Finding a crystal with a given effective electron mass among crystals that contain sulfur

Suppose we want a crystal with an effective electron mass of 0.395 mₑ, give or take 0.010 mₑ, among 13 crystals that contain sulfur. We calculate the effective electron mass of the candidates one by one with r2SCAN+D3(BJ), using GPAW. Keep in mind that a different method, PBEsol, was used to relax the crystal structures before these calculations were done.

The table below lists the band gap for each candidate, taken from earlier calculations.

| candidate | structure | band gap (eV) |
|---|---|---|
| Li2S | antifluorite | 3.9 |
| Na4SeS | Pmmn | 2.8 |
| AlGaHgS4 | I-4 | 2.4 |
| Cd3HgS4 | P-4m2 | 1.1 |
| ZnCd3S4 | P-4m2 | 1.7 |
| BaS2 | I4/mmm | 1.5 |
| CdHgSeS | P3m1 | 0.3 |
| CdPbSeS | R3m | 0.9 |
| Li8TeS3 | Pm-3m | 3.0 |
| Li2ZnSnS4 | I-42m | 2.3 |
| CdS | wurtzite | 1.6 |
| ZnHgS2 | P3m1 | 0.9 |
| KAg2PS4 | I-42m | 1.7 |

To choose among the candidates, we relied on a trend seen in earlier results for crystals that contain sulfur: a larger band gap mostly goes with a larger effective electron mass.

We start with Cd3HgS4. Its effective electron mass is 0.122 mₑ. The result is below the target. Following the rule of thumb, we turn to a larger band gap and try Li8TeS3 (3.0 eV), which gives 0.394 mₑ. This is the crystal we were looking for, so the search ends here after two runs.